### TaC (rock salt): entropy at 298 K controlled by share of Ta replaced by Ti

We sought the share of Ta replaced by Ti at which the entropy at 298 K of TaC (rock salt) reaches 20.92 J/(K·mol of atoms) within 0.80 J/(K·mol of atoms), using PET-OMAD-S calculations in UPET. Calculations are available only at the following settings: 0, 25, 50, 75 and 100 %.

The first setting, 100 %, gives a value of 12.96 J/(K·mol of atoms). A value below the target at the limiting setting restricted the search to the settings on the opposite side. Accordingly, 75 % was chosen for the second run, and it gave 14.48 J/(K·mol of atoms). Continuing in the same direction, the calculation at 50 % gives 16.61 J/(K·mol of atoms).

The previous change moved the value toward the target without reaching it. Proceeding further, to 25 %, yields 19.42 J/(K·mol of atoms). Drawing a straight line through the two most recent runs gives an estimate of about 12 %. The nearest setting available is 0 %, which yields 23.27 J/(K·mol of atoms). Neither 0 % nor 25 %, although adjacent and bracketing the target of 20.92 J/(K·mol of atoms), yields a result within the tolerance. The closest is obtained with 25 %, at 19.42 J/(K·mol of atoms). A linear estimate between the two results gives about 15 % for the point at which the target would be met.

The calculations described above are listed in the following table in the order in which they were performed.

| share replaced (%) | entropy at 298 K (J/(K·mol of atoms)) |
|---|---|
| 100 | 12.96 |
| 75 | 14.48 |
| 50 | 16.61 |
| 25 | 19.42 |
| 0 | 23.27 |